**Reaching a chosen mean nearest-neighbour distance in Sb2Te3 (single layer) by adjusting the biaxial strain in its plane**

This work finds, by PBE calculations with VASP, the biaxial strain in its plane for which the mean nearest-neighbour distance of Sb2Te3 (single layer) equals 3.0636 Å to within 0.0007 Å. We considered exclusively the values -0.5, 0, +0.5 and +1 %.

Starting from −0.5 %, the result is 3.0486 Å. Physical reasoning sets the next step: stretching a crystal usually moves its atoms apart. As the value is too low, the search continues at +0.5 % and obtains 3.0585 Å. Linear estimation from the last two points suggests about +1.02 %, so +1 % is run next, yielding 3.0635 Å. Since this matches the target of 3.0636 Å within the tolerance, no further runs are needed.